## Solving for the thickness of a film with (001) faces at which CaSi (Cmcm) reaches a target work function

The thickness of a film with (001) faces is varied for CaSi (Cmcm). The aim is a work function of 3.63 eV, with a tolerance of 0.01 eV. CP2K computes each run with optB88-vdW. The structures used here come from a relaxation with PBE. The search is limited to the settings 5.8, 7.8, 9.7 and 11.7 Å.

We start at 9.7 Å. The result is 3.71 eV. The result exceeds the target. We need a second point to see the trend. At 5.8 Å, the value is 3.75 eV. Wrong direction. The next run is at 11.7 Å, on the other side. It returns 3.64 eV. That lies within the tolerance. The search took three runs.